# HfCrFe2 (P4/mmm): finding the strain along [001] under uniaxial stress that gives a target density of states near the Fermi level

To find the strain along [001] under uniaxial stress at which HfCrFe2 (P4/mmm) has a density of states near the Fermi level of 1.132 states/eV per atom, within 0.010 states/eV per atom, a series of PBEsol calculations was run in VASP. Only the settings -3.6, -2.4, -1.2 and 0 % were available for the runs.

A first calculation at 0 % returns 1.072 states/eV per atom. The opening run sat at one end of the available settings, and the value it produced was too low. The remaining candidates all lie on one side, so −2.4 % comes next. Its result is 1.166 states/eV per atom. From the last two runs, a linear estimate puts the target at about −1.5 %. The closest setting available is −1.2 %, and there the result is 1.111 states/eV per atom. Both neighbouring settings, −2.4 % and −1.2 %, miss the tolerance, although the target of 1.132 states/eV per atom lies between their results. The search therefore reports −1.2 % as the closest, with 1.111 states/eV per atom. Interpolating linearly between the two results gives an estimate of about −1.7 %.